### Search over pressure for a target band gap in GaN (zinc blende)

We looked for the pressure at which GaN (zinc blende) has a band gap of 1.531 eV, to within 0.010 eV, using PBE in CP2K. Calculations could be set up at 0, 2, 4, 6 and 8 GPa and at no other settings.

The search began at 0 GPa. The result was 1.453 eV. After the first run at the end of the range gave too low a value, the only settings left were on one side of it. We ran 4 GPa next. The result was 1.595 eV. A straight line through the last two runs reached the target at about 2.2 GPa. The nearest available setting was 2 GPa, which gave 1.526 eV. That met the target: 2 GPa, with 1.526 eV, after three runs.

Below, the runs described so far are listed in the order they were carried out.

\begin{tabular}{lr}
\hline
pressure (GPa) & band gap (eV) \\
\hline
0 & 1.453 \\
4 & 1.595 \\
2 & 1.526 \\
\hline
\end{tabular}